The aim was to find, among 10 crystals of three elements, a crystal whose minimum direct gap equals 4.9 eV to within 0.2 eV. Each candidate was calculated in turn using HSE06@PBE in GPAW. All calculations were carried out on structures relaxed beforehand with LDA.

The following table gives the known mean atomic mass of each candidate.

| candidate | mean atomic mass (u) |
|---|---|
| Ba2PCl (R-3m) | 85 |
| Zn2TeSe (P3m1) | 84 |
| Cs2GeCl6 (Fm-3m) | 61 |
| Pb2SeS (R3m) | 131 |
| Ba3Sn2As4 (P2_1/c) | 105 |
| NbBO4 (I4_1/amd) | 28 |
| ZrSnS4 (Imma) | 56 |
| MgSiAs2 (Pna2_1) | 51 |
| KGe3P3 (Pmc2_1) | 50 |
| LaClO (P4/nmm) | 63 |

The selection relied on a trend seen in earlier results for crystals of three elements, in which a higher mean atomic mass usually accompanies a smaller minimum direct gap.

For the first candidate, Ba2PCl, the calculation gave 1.7 eV.

Since the value was too low, NbBO4 was calculated next, its mean atomic mass of 28 u being lower. The result was 5.0 eV.

As the value lies within the tolerance, this is the crystal sought, found after two runs.